For CoNi2Cu (P2/m), the strain along [010] under uniaxial stress is varied until the density reaches 8.92 g/cm³, within 0.01 g/cm³. Each value comes from EAM in LAMMPS 22 Jul 2025. Runs are restricted to -2.4, -1.6, -0.8 and 0 %, and no other settings can be requested.

We start at -0.8 % and obtain 8.95 g/cm³.

So far the result is too high. It is known that stretching a crystal usually lowers its density, so 0 % is the next setting to try. It gives 8.92 g/cm³. This matches the target of 8.92 g/cm³ within tolerance. The search stops after two runs.